**Matching a desired density of states near the Fermi level across crystals of space group Pm**

The question here is which of 12 crystals of space group Pm has a density of states near the Fermi level of 0.792 states/eV per atom, within 0.020 states/eV per atom, with the density of states near the Fermi level calculated for one candidate at a time at the LAK level in VASP. The table below gives the mean atomic mass of each candidate, which is known beforehand.

```
candidate    mean atomic mass (u)
Hf2Ni2Si3Ge                    79
TiCoPt2Si4                     76
ZrTi2Ni2Si3                    49
ZrTa3Si4                       93
Pd2PtIrSi4                     89
HfTi2Ni2Si3                    59
NiPt3Si4                       95
NiPtIr2Si4                     94
Zr3TaSi2Ge2                    82
PdPt3Si4                      100
ZrTiSiGe                       60
PdPtIr2Si4                    100
```

Earlier results for crystals of space group Pm point to a common trend: where the mean atomic mass is higher, the density of states near the Fermi level is mostly lower. This relation guided the choice of candidates.

1. The first calculation, for Pd2PtIrSi4, returns 0.215 states/eV per atom.
2. Because the last value is too low, ZrTi2Ni2Si3 is chosen next for its lower mean atomic mass of 49 u, yielding 0.932 states/eV per atom.
3. Joining the last two results by a straight line suggests a mean atomic mass near 57 u. The nearest remaining candidate is HfTi2Ni2Si3, with 59 u, for which the result is 0.789 states/eV per atom.

As this result meets the target within the tolerance, this crystal is the one being looked for, and the search was complete after three runs.